At which biaxial strain in the (0001) plane does Ag2ReCl6 (R-3) have a density of 5.03 g/cm³, within 0.01 g/cm³? To find out, we run rev-vdW-DF2 calculations in VASP at several settings. Calculations are available only at -2.4, -1.6, -0.8 and 0 %, so the answer has to be chosen from among these settings.

A first calculation at 0 % yields 4.98 g/cm³. As the value we have is too low, we use the fact that stretching a crystal usually lowers its density to decide where to go next. This points to −0.8 %, for which the calculation gives 5.03 g/cm³. With this result inside the tolerance, the search is finished.